Target: a volume per atom of 26.491 Å³ for InP (zinc blende), within 0.060 Å³. Variable: biaxial strain in the (001) plane. Method: GFN1-xTB in tblite. Only the following settings are available: -3, -1.5, 0, +1.5 and +3 %.

First run: -3 %, giving 26.011 Å³. Because stretching a crystal usually gives it more volume and the current value is too low, the next setting to try is -1.5 %. This yields 26.346 Å³. The step was in the right direction. It was too small. At +1.5 % the value is 26.956 Å³. The target lies between the results at -1.5 % and +1.5 %. The next run is at 0 %, between them. It gives 26.662 Å³. The target of 26.491 Å³ sits between two neighbouring settings, -1.5 % and 0 %. Neither result is within the tolerance. The best available choice is -1.5 %, which gives 26.346 Å³. A linear estimate places the target at about -0.8 %.